The question considered here is which of 14 films with (110) faces that contain silicon reaches a surface energy of 2.029 J/m² to within 0.070 J/m². Calculations in the unnamed code with PBEsol address it, candidate by candidate.

Previous calculations have established the mean nearest-neighbour distance of each candidate. The table below presents these values.

| candidate | crystal structure | film | mean nearest-neighbour distance (Å) |
|---|---|---|---|
| WMoSi4(110) | Imma | 3.9 Å | 2.40 |
| ThSi2(110) | I4_1/amd | 7.2 Å | 2.61 |
| TiSi2(110) | Fddd | 8.2 Å | 2.50 |
| MoSiGe(110) | I4mm | 6.9 Å | 2.56 |
| NbNiSi(110) | half-Heusler | 9.9 Å | 2.37 |
| MgSiO3(110) | Cmcm | 7.7 Å | 1.77 |
| K2SiF6(110) | Fm-3m | 11.4 Å | 1.94 |
| WSi2(110) | I4/mmm | 20.4 Å | 2.56 |
| TiPdSi(110) | half-Heusler | 4.1 Å | 2.42 |
| ThSiO4(110) | I4_1/amd | 5.0 Å | 1.76 |
| Lu2Si2O7(110) | C2/m | 15.8 Å | 1.73 |
| IrRuSiGe(110) | P4mm | 8.2 Å | 2.50 |
| SiO2(110) | rutile | 11.9 Å | 1.73 |
| CdSiP2(110) | I-42d | 6.0 Å | 2.28 |

In selecting candidates, use is made of the observation, based on earlier results for films with (110) faces that contain silicon, that a larger mean nearest-neighbour distance is mostly associated with a higher surface energy. For MoSiGe(110), the first crystal considered, the surface energy comes out as 2.169 J/m². This value is too high, so a crystal with a smaller mean nearest-neighbour distance is considered next: TiSi2(110), whose mean nearest-neighbour distance is 2.50 Å. It gives 2.474 J/m². The result for TiSi2(110) moved away from the target, contrary to the rule of thumb, which shows that the mean nearest-neighbour distance is not the only factor. Since the result exceeds the target, the next candidate is chosen with a smaller mean nearest-neighbour distance. This is CdSiP2(110), with a mean nearest-neighbour distance of 2.28 Å, and its calculation yields 0.819 J/m². Drawing a straight line through the two most recent results, the target corresponds to a mean nearest-neighbour distance of roughly 2.44 Å. Among the candidates left, TiPdSi(110), with 2.42 Å, lies closest, and its calculation gives 2.055 J/m². The result matches the target of 2.029 J/m² within the tolerance, so this crystal is identified as the one sought.